# Screening of crystals of space group P3m1 for a chosen effective hole mass

This section looks among 17 crystals of space group P3m1 for one whose effective hole mass lies within 0.040 mₑ of 0.529 mₑ. Each candidate was calculated in turn with PBE in Quantum ESPRESSO 7.5.

The band gap of each candidate is known from earlier calculations and is listed in the following table.

| candidate | band gap (eV) |
|---|---|
| Mg6TeSe4S | 1.52 |
| MgZn2CdTe4 | 0.99 |
| Al5GaN6 | 3.34 |
| ZnBeTeSe | 1.30 |
| Pb3SeS2 | 0.99 |
| Y3Al2InN6 | 1.19 |
| ScAl2InN4 | 1.62 |
| MgZnCd2O4 | 0.39 |
| Na2Li2SeS3 | 0.86 |
| Mg3Zn2CdSe6 | 1.20 |
| Cs3SbAsCl9 | 2.51 |
| Al2GaIn3N6 | 0.35 |
| BeCd2SeS2 | 1.47 |
| Mg3Se2S | 2.58 |
| Al6SbAs2P3 | 0.41 |
| LiYSeO | 1.50 |
| Mg3Cd3Se5S | 1.10 |

Among crystals of space group P3m1, a larger band gap has mostly gone with a larger effective hole mass in earlier results. This guided the choice of candidates.

A first calculation for Y3Al2InN6 gave 0.479 mₑ.

With the result too low, a larger band gap was called for, and ZnBeTeSe (1.30 eV) came next, giving 0.326 mₑ.

The result for ZnBeTeSe moved away from the target, against the rule of thumb, so the band gap is not all that counts. To bring the value up, I chose ScAl2InN4, whose band gap is larger at 1.62 eV. Its result was 0.737 mₑ.

From the last two results, a linear estimate pointed to a band gap of about 1.46 eV. Among the remaining candidates, BeCd2SeS2 was closest, with 1.47 eV, and its result was 0.354 mₑ.

The value was too low. Mg6TeSe4S has a larger band gap (1.52 eV) and gave 0.509 mₑ.

Its value matches the target of 0.529 mₑ within the tolerance, so this is the crystal I was looking for.